Runs with PBE in GPAW are used to find the thickness of a film with (10-10) faces at which the work function of CoGe2 (CdI2 type) equals 4.550 eV within 0.010 eV. Calculations are available only at the following settings: 5.3, 7.9, 10.5 and 13.1 Å.

The search begins at 7.9 Å, with a result of 4.460 eV. Since the result is too low and one run cannot tell the direction, a second run follows at 10.5 Å. It gives 4.351 eV. Since the last step led away from the target, we turn to 5.3 Å and obtain 4.546 eV. The search is complete, since the result now meets the target of 4.550 eV within the tolerance. It used three runs.

All runs from this section are collected in the following table in the order they were carried out.

| thickness (Å) | work function (eV) |
|---|---|
| 7.9 | 4.460 |
| 10.5 | 4.351 |
| 5.3 | 4.546 |